To find which of 13 crystals that contain cobalt has a Debye temperature within 9.0 K of 410.1 K, I calculated the candidates in turn with MACE-MPA-0, using MACE.

From earlier calculations, the volume per atom of each candidate is already known:

```
candidate             volume per atom (Å³)
Fe5CoTe6 (P-3m1)                     18.32
V2FeCoNi6Pd6 (I-42m)                 13.05
TiAlCoPt (Pmmm)                      13.85
MnCo (CsCl type)                     11.88
CoRuSiGe (Pmn2_1)                    13.61
Fe2Co2N (P4/mmm)                     10.51
CoNi2Ge6 (Immm)                      15.72
Co4NiCu (Cm)                         11.10
TiCoMo (Ima2)                        14.11
Fe3CoNiPd (Amm2)                     12.34
Al2CoPt (P4/mmm)                     13.24
CoNiRu (Pmm2)                        12.15
Fe2CoNi3Pt2 (Pmmm)                   12.58
```

For crystals that contain cobalt, previous results suggest that a larger volume per atom tends to mean a lower Debye temperature, and I picked candidates accordingly. First up was Fe5CoTe6, at 296.9 K. That was too low. I tried CoNi2Ge6 next, with a volume per atom of 15.72 Å³, which is smaller, and found 310.7 K. As the last result was too low, the search moved to a smaller volume per atom and took V2FeCoNi6Pd6 (13.05 Å³), giving 417.7 K. So this one fits, and I did not need to look further.